Among 12 crystals of space group R-3c, we search for one with a maximum zone-centre phonon frequency without LO shift of 389 cm⁻¹ within 30 cm⁻¹. Candidates are computed one by one using PBE in Quantum ESPRESSO.

Below, the candidates are listed with their known mean atomic mass.

```
candidate  mean atomic mass (u)
LiBiSe3                    90.6
MgCO3                      16.9
Al2O3                      20.4
YAlO3                      32.8
AlCl3                      33.3
GaBO3                      25.7
Y2O3                       45.2
AlInO3                     38.0
Ga2O3                      37.5
Mg4PdO6                    27.2
In2O3                      55.5
Al2S3                      30.0
```

Among crystals of space group R-3c, a higher mean atomic mass has mostly gone with a lower maximum zone-centre phonon frequency without LO shift in earlier results. The choice of candidates follows this trend.

For MgCO3, the first candidate, the calculated maximum zone-centre phonon frequency without LO shift is 1414 cm⁻¹.

A higher mean atomic mass is needed, and In2O3 (55.5 u) is calculated next, returning 567 cm⁻¹.

Next is LiBiSe3, whose mean atomic mass of 90.6 u is higher. Its result is 382 cm⁻¹.

With this, the crystal sought is found after three runs.